Search among films with (010) faces for a target ionisation energy

This search looked for an ionisation energy of 7.9 eV, within 0.1 eV, among 16 films with (010) faces. The ionisation energy was computed candidate by candidate with HSE06@PBE in GPAW. All structures were taken from prior relaxations with LDA.

Each candidate's band gap, as obtained in earlier calculations, is given in the following table.

| candidate | crystal structure | film | band gap (eV) |
|---|---|---|---|
| Na2SO4(010) | Fddd | 11.9 Å | 6.37 |
| ZrO2(010) | P2_1/c | 10.4 Å | 3.41 |
| MgZn2S3(010) | Cm | 11.5 Å | 3.90 |
| La2S3(010) | Pnma | 6.1 Å | 2.99 |
| AlGa4As5(010) | Cm | 6.0 Å | 0.81 |
| Pb2SeS(010) | C2/m | 8.4 Å | 1.68 |
| ZrSi3O8(010) | Cmmm | 9.4 Å | 4.53 |
| ZnHg2Te3(010) | – | 13 Å, Te at the surface | 1.42 |
| GeSnTe2(010) | Cm | 8.5 Å | 0.78 |
| ZnHg2Te2Se(010) | – | 13 Å, Se at the surface | 1.13 |
| CsPbBr3(010) | Pnma | 4.5 Å | 4.06 |
| Ta2O5(010) | Cmmm | 19.3 Å | 2.82 |
| Ga2InAs3(010) | Imm2 | 18.3 Å | 1.23 |
| GaAl3As4(010) | Cm | 9.9 Å | 2.10 |
| ZrPbS3(010) | Pnma | 3.7 Å | 3.25 |
| NbAlO4(010) | Cmmm | 12.9 Å | 3.57 |

Earlier data on films with (010) faces linked a larger band gap with a higher ionisation energy in most cases. This relation, limited to films with (010) faces, directed the search.

1. First, ZrPbS3(010) was calculated. Its ionisation energy came out as 6.7 eV.
2. Below target, so the search moved to a larger band gap: ZrSi3O8(010) (4.53 eV) gave 7.9 eV.

The match was found here, after two runs.